**The change in volume per atom of lead-doped crystals and selection of a candidate with the target value**

The aim was to find which of 12 lead-doped crystals has a change in volume per atom of 2.49 % to within 0.08 %. Candidates were calculated one after another with the unnamed code at the PBE+D3(BJ) level. Below, the distance to the site's neighbours known from earlier calculations is tabulated for each of the candidates.

\begin{tabular}{lrrr}
\hline
candidate & crystal structure & defect & mean distance to neighbours (Å) \\
\hline
Bi3SbTe5Se & P1 & Pb-doped, cell of 30 atoms & 3.15 \\
SbI3 & R-3 & Pb-doped, −0.5\% biaxial strain in the (0001) plane, cell of 32 atoms & 3.16 \\
Al8Se7S & Cm & Pb-doped, cell of 32 atoms & 2.78 \\
As2Te3 & C2/m & Pb-doped, cell of 30 atoms & 3.11 \\
Ga3TlGe4Te4 & Cm & Pb-doped, cell of 24 atoms & 2.90 \\
Ga2In2Se3S & P3m1 & Pb-doped, +1\% biaxial strain in the (0001) plane, cell of 32 atoms & 2.84 \\
Ga3InSe3S & P3m1 & Pb-doped, +2\% biaxial strain in the (0001) plane, cell of 32 atoms & 2.78 \\
Ga3InSe2S2 & P3m1 & Pb-doped, cell of 32 atoms & 2.70 \\
BiSbTe2Se & P1 & Pb-doped, cell of 30 atoms & 3.09 \\
GaIn3Te2Se2 & P3m1 & Pb-doped, cell of 32 atoms & 2.96 \\
Sb2TeSeS & P2/m & Pb-doped, cell of 40 atoms & 3.08 \\
Sb4Te3Se3 & Pm & Pb-doped, cell of 40 atoms & 3.12 \\
\hline
\end{tabular}

Candidates were selected with the help of earlier results for lead-doped crystals, which show that a larger distance to the site's neighbours mostly coincides with a smaller change in volume per atom. The calculation for Pb-doped As2Te3, chosen as the first candidate, yielded 1.44 %. Since the value fell short of the target, Pb-doped Ga3TlGe4Te4, with a smaller distance to the site's neighbours of 2.90 Å, was calculated next, yielding 2.45 %. After two runs, Pb-doped Ga3TlGe4Te4 was identified as meeting the target of 2.49 %, with 2.45 %.